Using PBE in CP2K, we look for the biaxial strain in the (001) plane that brings the volume per atom of Si4Ge5Sn (I-4m2) to 24.4 Å³, within 0.1 Å³. Calculations are available at -1.5, 0, +1.5 and +3 % and at no other settings.

The search begins with a run at 0 %, which gives 23.5 Å³. We know that stretching a crystal usually gives it more volume. With the current value too low, this points to +3 % as the next setting, which gives 24.4 Å³. Since this is close enough to 24.4 Å³, the search is complete.